The objective is a strain normal to the plane of −0.5 % for Li2ZnCdP2 (R3m), to within 0.1 %, by adjusting the biaxial strain in the (0001) plane. Each run is a PET-OMAD-S calculation in UPET. Calculations are available only at the following settings: -2, -1, +1 and +2 %.

The starting point is +2 %. The result there is −0.9 %. The value so far is too low. Since a crystal that is stretched in a plane usually gets thinner across it, the next run uses −1 %, which gives 0.5 %. The linear estimate based on the last two runs is approximately +1.1 %. The closest setting that can be used is +1 %, and it yields −0.5 %. This satisfies the tolerance, and the search is concluded.